# Mo2TeSeS2 (P3m1): finding the strain along [0001] under uniaxial stress that gives a chosen minimum optical phonon frequency

The task is to find the strain along [0001] under uniaxial stress that gives Mo2TeSeS2 (P3m1) a minimum optical phonon frequency of 30.86 cm⁻¹, to within 0.50 cm⁻¹. The minimum optical phonon frequency is calculated with PBE+D3(BJ) in VASP 6.6.1. Runs are possible at -2, -1, 0, +1 and +2 % and at no other setting.

The search starts at -2 %, where the value is 38.91 cm⁻¹. The opening run sat at one end of the range of settings. Its value is too high. This leaves only the settings on one side. The search continues with -1 %, which yields 35.93 cm⁻¹. A straight line through the last two runs reaches the target at about +0.7 %. The nearest available setting is +1 %, and it gives 31.15 cm⁻¹. The tolerance is satisfied. The search therefore ends.